**How the band gap of SiGe5N8 (Pm) responds to biaxial strain in the (010) plane**

The aim is to find the biaxial strain in the (010) plane at which the band gap of SiGe5N8 (Pm) reaches 2.3 eV, within 0.1 eV. Calculations with LDA in CP2K 2026.2 answer this. The atomic positions and cell shapes were taken from a prior r2SCAN relaxation. The set of possible settings was limited to -0.75, 0, +0.75 and +1.5 %.

At 0 %, the calculation yields 2.7 eV.

This is too high. One run does not show which direction to go, so a second run is made at -0.75 %. It gives 2.8 eV.

Reversing direction, we run at +0.75 %. It returns 2.5 eV.

A straight line through the last two runs reaches the target at about +1.75 %. The nearest available setting is +1.5 %. It gives 2.3 eV.

The search stops here. The setting +1.5 % yields 2.3 eV, meeting the target after four runs.